## Screening of crystals of two elements for a target maximum zone-centre phonon frequency without LO shift

Target: a maximum zone-centre phonon frequency without LO shift of 172 cm⁻¹, within 3 cm⁻¹, among 8 crystals of two elements. Each candidate is calculated separately with EAM in LAMMPS. Table: mean nearest-neighbour distance of the candidates, from earlier calculations.

```
candidate     structure  mean nearest-neighbour distance (Å)
Ta7Cu6             R-3m                                 2.60
Ta2W          CdI2 type                                 2.78
Ta5W3             Im-3m                                 2.81
Fe3Pd              C2/m                                 2.55
Ag3W4              Fmm2                                 2.75
AlPt          CsCl type                                 2.72
Ta2Co      antifluorite                                 2.55
WMo                Cmmm                                 2.74
```

The selection uses a trend seen in earlier results for crystals of two elements: a larger mean nearest-neighbour distance mostly comes with a lower maximum zone-centre phonon frequency without LO shift.

1. AlPt is taken first. Result: 199 cm⁻¹.
2. The result is too high. Ta2W, with a larger mean nearest-neighbour distance of 2.78 Å, follows and gives 170 cm⁻¹.

This meets the target within the tolerance, and the search among the crystals ends here.